**Searching crystals of space group I-42d for a given formation energy**

I searched 11 crystals of space group I-42d for a formation energy of -0.9592 eV/atom, with a tolerance of 0.0600 eV/atom, calculating one candidate at a time with SevenNet-0+D3(BJ) in SevenNet. I collected the mean nearest-neighbour distance of the candidates from earlier calculations in this table:

| candidate | mean nearest-neighbour distance (Å) |
|---|---|
| MgSiN2 | 1.84 |
| Zn2SiO4 | 1.74 |
| CdGeAs2 | 2.50 |
| AuBS2 | 2.06 |
| MgGeAs2 | 2.48 |
| GaCuSe2 | 2.40 |
| GaCuTe2 | 2.57 |
| Zn2GeO4 | 1.83 |
| CuBSe2 | 2.15 |
| CuBS2 | 2.01 |
| Zn2SnO4 | 1.98 |

In earlier results for crystals of space group I-42d, the ones with a larger mean nearest-neighbour distance mostly had a higher formation energy, which is what I used here.

1. The first run, on Zn2SnO4, gives -1.4907 eV/atom.
2. That is too low. The next candidate has a larger mean nearest-neighbour distance. It is CuBSe2, at 2.15 Å, and it gives -0.1422 eV/atom.
3. Linearly, the last two results point to a mean nearest-neighbour distance of about 2.05 Å. The nearest remaining crystal is AuBS2 with 2.06 Å. It comes out at -0.2474 eV/atom.
4. This is too high, so a crystal with a smaller mean nearest-neighbour distance is next: CuBS2, with 2.01 Å. It gives -0.4645 eV/atom.

I'm wrapping this up after four runs without finding a suitable crystal. The results and the search rule both put the mean nearest-neighbour distance I need between 1.98 Å and 2.01 Å, with -0.9592 eV/atom as the goal. Of the remaining candidates, none lies in that interval. The best I have is CuBS2, which came out at -0.4645 eV/atom.